Question: at which biaxial strain in the (100) plane does the minimum optical phonon frequency of Si3Ge (P-4m2) reach 123.8 cm⁻¹, within 0.8 cm⁻¹? We answer this with PBE calculations in GPAW 26.7.0. The list of possible settings is fixed: 0, +1.2, +2.4 and +3.6 %. Runs at other settings are not possible.

The first run, at +1.2 %, gives 125.5 cm⁻¹. The value is above the target. To find the direction, a second run is made at +3.6 %. The result is 131.1 cm⁻¹. A linear estimate from the last two points puts the target near +0.5 %. We run 0 %, the closest setting. It gives 121.7 cm⁻¹. No setting reaches the target of 123.8 cm⁻¹. The results for 0 % and +1.2 % lie on either side of it. Neither is within the tolerance. The closest is +1.2 %, with 125.5 cm⁻¹. A straight line between the two results reaches the target at about +0.7 %.